Question: which of 15 crystals of space group R-3m that contain oxygen reaches a density of 4.22 g/cm³, to within 0.10 g/cm³? Candidates are run one after another with SevenNet-l3i5 in SevenNet. Here is the mean atomic mass of every candidate, known beforehand:

| candidate | mean atomic mass (u) |
|---|---|
| MgZn3O4 | 36 |
| Mg3ZnO4 | 25 |
| Mg2AlGa3O8 | 29 |
| Ba3Nb2O8 | 56 |
| NaCu3O2 | 41 |
| BaPd4O8 | 53 |
| Cu2SeO | 56 |
| Mg2Al3InO8 | 27 |
| AlGa3Ag4O8 | 50 |
| LaCuO2 | 59 |
| Ca3As2O8 | 31 |
| MgZn4Cd3O8 | 47 |
| BaNi4O8 | 38 |
| LiAlO2 | 16 |
| BaPt4O8 | 80 |

In earlier results for crystals of space group R-3m that contain oxygen, the ones with a higher mean atomic mass have mostly had a higher density too. We use this to pick the next candidate.

1. The first candidate is Cu2SeO, with a density of 7.16 g/cm³.
2. Since that is too high, we pick Mg3ZnO4, whose mean atomic mass is lower at 25 u. Its result is 4.29 g/cm³.

So this is the crystal we were looking for.